Search across 9 crystals that contain aluminium. Target estimated Vickers hardness: 7.26 GPa ± 0.20 GPa. Each candidate is run with SevenNet-l3i5 in SevenNet. Volume per atom of the candidates, from earlier calculations:

```
candidate     structure  volume per atom (Å³)
AlGa2InSbAs3         Cm                  26.5
Al5Sb2As2P         Imm2                  25.6
Al5AsP4             R3m                  21.3
Al3GaPN3             Pm                  12.8
Al2AsP              R3m                  22.0
AlBN2               R3m                   8.4
Al5InSb2As4        C222                  26.9
Al2In2Sb3As        Pmm2                  31.4
Al6GaBP8          F-43m                  19.2
```

The choice follows a trend seen before in crystals that contain aluminium. A larger volume per atom there mostly means a lower estimated Vickers hardness.

1. Al2AsP is run first and gives 5.46 GPa.
2. This lies below the target. A crystal with a smaller volume per atom is tried next: Al5AsP4, at 21.3 Å³. The result is 5.94 GPa.
3. Result too low. Next candidate Al6GaBP8, volume per atom 19.2 Å³, smaller than before. Result 7.16 GPa.

The result is close enough to 7.26 GPa, so this crystal is the one. Search finished.